For Nb2VWO8 (C2/m), the mean nearest-neighbour distance is to be brought to 1.987 Å, within 0.001 Å, by varying the biaxial strain in the (100) plane. Calculations with PBE in the unnamed code supply the values. No setting other than -0.8, 0, +0.8 and +1.6 % is available for a run.

A first calculation at 0 % yields 1.991 Å. The value so far is too high. Since stretching a crystal usually moves its atoms apart, the next setting is −0.8 %. It gives 1.987 Å. The search ends here, after two runs. The result is within the tolerance.